Among 10 nitrogen-doped crystals that contain sulfur, one with a change in volume per atom of -1.214 % (tolerance 0.040 %) is sought. Each candidate is calculated in turn at the PBE+D3(BJ) level in the unnamed code. Values of distance to the site's neighbours for each candidate, from earlier calculations, are listed below.

```
candidate   crystal structure                                                               defect  mean distance to neighbours (Å)
TaMo3Se2S6                 Pm                                            N-doped, cell of 24 atoms                           2.0014
SnSeS                    P3m1                                            N-doped, cell of 36 atoms                           2.2398
Pd2Te2SeS                P3m1                                            N-doped, cell of 36 atoms                           2.2159
TiSnSeS3                 P3m1  N-doped, +1.6% biaxial strain in the (0001) plane, cell of 24 atoms                           2.1670
WMoS2O2                 P-6m2                                            N-doped, cell of 24 atoms                           1.9706
Zr3Se4S2                P-3m1                                            N-doped, cell of 36 atoms                           2.0755
BiSb3Te4S2                R3m                                            N-doped, cell of 30 atoms                           2.2758
ReMoSe2S2                  Cm                                            N-doped, cell of 24 atoms                           2.0149
SnS2                CdI2 type  N-doped, +1.6% biaxial strain in the (0001) plane, cell of 27 atoms                           2.2224
W2SeS3                   P3m1                                            N-doped, cell of 24 atoms                           2.0172
```

Earlier results show that changes in volume per atom of nitrogen-doped crystals that contain sulfur mostly fall as their distances to the site's neighbours rise. The choice of candidates follows this. For N-doped WMoS2O2, the first candidate, the calculated change in volume per atom is -0.943 %. Above target. Next is N-doped ReMoSe2S2, with a larger distance to the site's neighbours (2.0149 Å). Result: -1.028 %. A linear estimate from the last two results gives a distance to the site's neighbours of roughly 2.1118 Å. The closest remaining candidate is N-doped Zr3Se4S2 (2.0755 Å), with a result of -1.966 %. From a straight line through the two most recent results, the target lies at a distance to the site's neighbours of about 2.0269 Å. The next run is therefore N-doped W2SeS3 (distance to the site's neighbours 2.0172 Å), giving -1.402 %. Search status: closed, no match. Expected distance to the site's neighbours of the wanted crystal: 2.0149 Å to 2.0172 Å, as inferred from the completed runs and the search rule. Untried candidates in this interval: none. Closest result: N-doped ReMoSe2S2, with -1.028 %.